Crystals of space group P-6m2 screened for a target net spin moment per atom

The goal is a net spin moment per atom of 0.325 μB, within 0.010 μB, and the candidates are 8 crystals of space group P-6m2. Calculations with optB88-vdW in SIESTA 5.4.2 are done for one candidate at a time. Previous calculations provide the mean nearest-neighbour distance for all candidates, summarised here.

```
candidate  mean nearest-neighbour distance (Å)
MoPI                                    2.6230
Mn2TeS                                  2.6493
CrPI                                    2.5845
VMoS4                                   2.4027
ZrVTe2S2                                2.7044
VMoSe4                                  2.5483
Mn2TeSe                                 2.7495
ScV2IN2                                 2.1733
```

The selection is guided by a trend seen in earlier results for crystals of space group P-6m2: a larger mean nearest-neighbour distance mostly comes with a smaller net spin moment per atom.

1. A first calculation for ZrVTe2S2 gives a net spin moment per atom of 0.113 μB.
2. This is too low, so the next candidate has a smaller mean nearest-neighbour distance: CrPI, whose mean nearest-neighbour distance is 2.5845 Å. It gives 0.997 μB.
3. A straight line through the last two results puts the target at a mean nearest-neighbour distance of about 2.6756 Å. Of the candidates left, Mn2TeS comes nearest, at 2.6493 Å, and it gives 0.000 μB.
4. A linear estimate puts the target at a mean nearest-neighbour distance of about 2.6282 Å. Of the remaining crystals, MoPI comes closest with 2.6230 Å, and its calculation gives 0.320 μB.

This is the crystal the search was looking for.